For GaIn2N3 (P-3m1), the biaxial strain in the (0001) plane is sought at which the band gap comes to 0.19 eV, with a tolerance of 0.01 eV. Each run is an LDA (VWN) calculation in FLEUR. Structural relaxation preceded these calculations and was performed with PBEsol. Calculations are available only at -2, -1, 0 and +1 %.

The search starts at 0 %, where the result is 0.29 eV. The value exceeds the target, but one run alone does not reveal the direction to go. A second run at +1 % gives 0.18 eV. This lies within the tolerance, and the search ends after two runs.